## Looking for the thickness of a film with (110) faces that gives MoSi2 (I4/mmm) the wanted density of states at the Fermi level

Task: tune the thickness of a film with (110) faces until MoSi2 (I4/mmm) has a density of states at the Fermi level of 0.54 states/eV per atom, within 0.01 states/eV per atom. All runs are PBEsol in the unnamed code. The available settings are limited to 6.8, 9, 11.3 and 13.5 Å, and the answer must be sought among these.

Starting point 13.5 Å, result 0.32 states/eV per atom. First run was at the edge of the available settings, and the value fell short. That leaves only settings on one side to try. Running 9 Å next: 0.36 states/eV per atom.

The last step went the right way but not far enough, so we went on to 6.8 Å. It gives 0.54 states/eV per atom. 6.8 Å does it, with 0.54 states/eV per atom. That is three runs in total.

All runs so far, in the order we ran them:

| thickness (Å) | DOS at the Fermi level (states/eV per atom) |
|---|---|
| 13.5 | 0.32 |
| 9 | 0.36 |
| 6.8 | 0.54 |